Which of 8 films that contain nitrogen comes to an ionisation energy of 5.3 eV, within 0.1 eV? Calculations with r2SCAN in VASP, made one candidate at a time, answer this. The table below lists the mean nearest-neighbour distance of each candidate, taken from earlier calculations.

```
candidate       crystal structure    film  mean nearest-neighbour distance (Å)
GeSnN2(010)                  Ima2   7.7 Å                               1.9035
Sr4MgZnN4(100)               Cmmm   5.4 Å                               2.1604
La2BiN(100)                P4/nmm   9.5 Å                               2.5299
Sc3InN4(100)               I4/mmm   6.8 Å                               2.2215
YSc4N5(100)                  C2/m  18.6 Å                               2.1749
ZnSiN2(11-20)                P3m1   4.6 Å                               1.7480
Sc2AlN3(001)                 C2/m  11.8 Å                               2.0733
Li2CN2(100)                I4/mmm   3.7 Å                               1.5270
```

In earlier results for films that contain nitrogen, those with a larger mean nearest-neighbour distance mostly had a lower ionisation energy. I relied on this when choosing the next candidate. I began with ZnSiN2(11-20), which gave 5.7 eV. This is too high, so I turned to a crystal with a larger mean nearest-neighbour distance: Sc2AlN3(001), whose mean nearest-neighbour distance is 2.0733 Å. It gave 3.7 eV. I estimated the required mean nearest-neighbour distance at about 1.8131 Å with a straight line through the last two points. GeSnN2(010), at 1.9035 Å, was the closest match left and gave 4.8 eV. The search produced no crystal with the desired property. The closest value, 5.7 eV, was obtained for ZnSiN2(11-20). According to the computed results and the selection rule, a suitable crystal should have a mean nearest-neighbour distance between 1.7480 Å and 1.9035 Å, but none of the candidates still untried has a mean nearest-neighbour distance in that range.